This search covers 13 crystals that contain magnesium. The goal is a bulk modulus of 41.1 GPa within 7.0 GPa, and we calculate candidates one at a time using r2SCAN+D3(BJ) in the unnamed code.

Below is the mean nearest-neighbour distance of each candidate, as found in earlier calculations.

| candidate | structure | mean nearest-neighbour distance (Å) |
|---|---|---|
| MgGeO3 | R-3 | 1.89 |
| MgGeN2 | P3m1 | 1.87 |
| MgI2 | P4_2/nmc | 2.74 |
| LiMgBi | half-Heusler | 2.79 |
| MgCuBi | half-Heusler | 2.73 |
| Mg2TiSiO6 | R3 | 1.85 |
| CaMgH4O4 | C2/m | 1.21 |
| MgTiO3 | R-3 | 1.90 |
| Mg4Hg2Te3Se3 | P3m1 | 2.65 |
| MgCdCl4 | C2/m | 2.53 |
| MgSnO3 | R-3 | 2.03 |
| MgZnH4O4 | C2/m | 1.19 |
| Mg2HfSiO6 | R3 | 1.87 |

In earlier results for crystals that contain magnesium, the ones whose mean nearest-neighbour distance is larger mostly have a bulk modulus that is lower, so the mean nearest-neighbour distance is a useful guide here.

1. Our first calculation is for CaMgH4O4 and gives 49.6 GPa.
2. Being too high, this points towards a larger mean nearest-neighbour distance. The candidate Mg2TiSiO6, with a mean nearest-neighbour distance of 1.85 Å, gives 198.4 GPa.
3. With Mg2TiSiO6, the result went the wrong way despite the rule of thumb. The mean nearest-neighbour distance is not the whole story, but we continue. Being too high, this points towards a larger mean nearest-neighbour distance. The candidate LiMgBi, with a mean nearest-neighbour distance of 2.79 Å, gives 39.3 GPa.

So this is the one, and no further candidates need checking.